We have 14 crystals that contain tantalum. We want one whose formation energy is -0.6097 eV/atom, give or take 0.1000 eV/atom. Candidates are calculated one by one with PBE in VASP. Below is the volume per atom for each candidate. These values come from earlier calculations.

| candidate | structure | volume per atom (Å³) |
|---|---|---|
| Hf2Ta2CN3 | P-6m2 | 11.5 |
| TaNb3P3C | R3m | 15.0 |
| Ta3Al5 | P4/mmm | 16.4 |
| TaCoGe | Pnma | 14.1 |
| Sc2Ta2Al3GaSi4 | C2 | 16.6 |
| TaNbSi2 | Amm2 | 16.1 |
| TaNb2VC4 | R3m | 10.7 |
| Ta3Mn3Sn2 | P-6m2 | 16.9 |
| KTaO3 | Cmcm | 20.6 |
| ZrTaGe2 | Immm | 18.2 |
| Na4Ta3SbO12 | P-1 | 12.0 |
| YTi2TaO8 | I-4m2 | 12.7 |
| ScTaO4 | P2_1/c | 12.0 |
| Na2TaNbO6 | Cm | 12.7 |

In crystals that contain tantalum, volume per atom and formation energy mostly move together. Those with a larger volume per atom tend to have a higher formation energy. We choose with this in mind. The first candidate is TaNbSi2. Its formation energy comes out at -0.3177 eV/atom. That is too high. So we pick a crystal with a smaller volume per atom: TaNb3P3C, whose volume per atom is 15.0 Å³. It gives -0.6035 eV/atom. This is the crystal we were looking for.